Among 13 crystals that contain cadmium, we want one with an effective electron mass of 0.08 mₑ, accepting a deviation of up to 0.01 mₑ. The candidates are run one by one with PBE in GPAW 26.7.0. We start from the band gap of each candidate, which earlier calculations provide:

```
candidate,band gap (eV)
Mg3Cd5Te8 (Pm),1.13
Zn2Cd3HgS6 (P3m1),0.76
MgCd3Se2S2 (Cmm2),1.18
Sc4ZnCdO8 (F-43m),2.97
ZnCd3Te3Se (R3m),0.54
Sr3CdPtO6 (R-3c),1.98
MgZn2CdSe4 (P3m1),0.90
CaMgCdS3 (P-62m),1.60
ZnCd3Te2S2 (Cmm2),0.51
CdGeN2 (P2_1/c),0.67
MgZn3Cd2O6 (Cm),0.59
CdSnF6 (R-3),3.84
AlGaCdS4 (P2),2.39
```

Among crystals that contain cadmium, a larger band gap has mostly gone together with a larger effective electron mass in earlier results. That trend helps decide which candidate to try next. The search begins with MgCd3Se2S2, with an effective electron mass of 0.13 mₑ. The target lies lower, so we went to a crystal with a smaller band gap: MgZn2CdSe4, at 0.90 eV, which gives 0.10 mₑ. From a linear estimate through the last two points, the target corresponds to a band gap near 0.71 eV. The closest candidate left is CdGeN2, at 0.67 eV, which yields 0.11 mₑ. This is a step away from the target. CdGeN2 does not follow the rule of thumb, so the band gap cannot be the whole story. Since the value is too high, we picked ZnCd3Te2S2, which has a smaller band gap of 0.51 eV. The result is 0.08 mₑ. This crystal meets the target within the tolerance, so no further candidates were needed after four runs.